A screen of crystals that contain boron for a given transverse speed of sound

We search among 10 crystals that contain boron for one with a transverse speed of sound of 2.575 km/s. A difference of 0.100 km/s is allowed. Each candidate is calculated in turn with PET-OMat-S in UPET 0.3.1.

The mean nearest-neighbour distance of every candidate is known from earlier calculations. Here they are.

| candidate | structure | mean nearest-neighbour distance (Å) |
|---|---|---|
| Al3BAs2P2 | Fmm2 | 2.19 |
| CoPd3B4 | Pm | 2.00 |
| AlInB4N6 | P3m1 | 1.63 |
| In4BSb5 | Cm | 2.65 |
| BSb | wurtzite | 2.28 |
| Zr2CrB2 | P4/mbm | 2.24 |
| YPd4B | P6/mmm | 2.43 |
| AlBPN | P3m1 | 1.78 |
| Ga3InBAs5 | R3m | 2.39 |
| Lu2FeNi3B4C2 | C222 | 1.85 |

The mean nearest-neighbour distance helps us here. In earlier results for crystals that contain boron, crystals with a larger mean nearest-neighbour distance mostly had a lower transverse speed of sound. We start with Zr2CrB2. The result is 4.171 km/s. The result is too high. A crystal with a larger mean nearest-neighbour distance should help. We choose In4BSb5, at 2.65 Å, and get 1.997 km/s. Linear estimate puts the mean nearest-neighbour distance at about 2.54 Å, so YPd4B (2.43 Å) is next. It gives 2.395 km/s. The straight line through the last two results reaches the target at a mean nearest-neighbour distance of about 2.33 Å, and BSb (2.28 Å) is closest among those left. It gives 3.716 km/s. A linear estimate through the two most recent results gives a mean nearest-neighbour distance of about 2.41 Å. Of the candidates still available, Ga3InBAs5 lies nearest at 2.39 Å, and its result is 2.610 km/s. So this is the crystal we were looking for.